Among 14 films with (100) faces, one with a minimum direct gap of 0.869 eV to within 0.100 eV is sought. Candidates are calculated one after another, using PBEsol in the unnamed plane-wave code.

The candidates and their mean nearest-neighbour distance, known from earlier calculations, are as follows.

```
candidate        crystal structure                     film  mean nearest-neighbour distance (Å)
Cd6TeS5(100)                    C2                   12.6 Å                                 2.51
YTaO4(100)                    P2_1                    5.1 Å                                 1.97
Cu2GeTeS2(100)                Imm2                    7.8 Å                                 2.28
ZrO2(100)                 P4_2/nmc                    7.2 Å                                 2.01
TiWO5(100)                  Pmn2_1                    3.8 Å                                 1.78
Sc2O3(100)                    C2/m                   22.5 Å                                 2.03
SrCu2SiS4(100)               I-42m                    9.2 Å                                 2.27
Ag2HgGeSe4(100)              I-42m                   11.8 Å                                 2.44
Mg2AlAgS4(100)               I-42m                    5.7 Å                                 2.26
HfTiO4(100)                   C2/m                    6.0 Å                                 1.89
Li3PS4(100)                  I-42m                    8.3 Å                                 2.15
Ba2Cu2O3(100)                    –  13 Å, Ba at the surface                                 1.97
In2CuAgS4(100)                 I-4                    8.4 Å                                 2.32
ThSeO(100)                  P4/nmm                    6.0 Å                                 2.50
```

Earlier results show that for films with (100) faces the minimum direct gap is mostly smaller when the mean nearest-neighbour distance is larger. The choice of candidates follows this trend.

SrCu2SiS4(100) is calculated first. Its minimum direct gap is 1.345 eV.

The result is too high. The next candidate therefore has a larger mean nearest-neighbour distance: In2CuAgS4(100), at 2.32 Å, which gives 0.820 eV.

This lies within the tolerance, which identifies this crystal as the one sought.